# HfO2 (P4_2/nmc): finding the strain along [001] under uniaxial stress that gives a chosen band gap

I looked for the strain along [001] under uniaxial stress at which HfO2 (P4_2/nmc) has a band gap of 4.480 eV, allowing 0.010 eV either way, and used PBE in Elk 10.4.9 for every run. Before these calculations, the crystal structures were relaxed with PBEsol. Runs can be done at -2, -1, 0, +1 and +2 % and at no other setting.

The search began at 0 %, with a result of 4.620 eV.

The result lies above the target, but one run says nothing about the direction, so I added a run at -2 %. That gave 4.475 eV. Since this lies within the tolerance, no further runs were needed. The search took two runs in total.